Which biaxial strain in its plane gives BN (single layer) a mean nearest-neighbour distance of 1.461 Å, within 0.002 Å? Runs with PBE in GPAW settle it. The search is limited to 0, +0.75, +1.5 and +2.25 %, as runs at other settings are not possible.

Starting at 0 % gives 1.450 Å. So far the result is too low. Because stretching a crystal usually moves its atoms apart, the search moves to +0.75 %, which gives 1.461 Å. This is within the tolerance of the target, so the search ends.